The task was to find the biaxial strain in the (100) plane that brought the density of Si2C (C2/m) to 2.93 g/cm³, within 0.01 g/cm³. Each run was a CHGNet 0.3.0 calculation done in the chgnet package. We could only run calculations at -2.4, -1.6, -0.8 and 0 %, so we limited the search to these settings.

We started at 0 % and got 2.84 g/cm³. At this point the value was too low. We knew that stretching a crystal usually lowers its density, so we chose -0.8 % as the next setting, on the side that this pointed to. It gave 2.87 g/cm³. A straight line through the last two runs reached the target at about -2.40 %. The nearest setting available was -2.4 %, which gave 2.93 g/cm³. This was within the tolerance, so the search stopped here.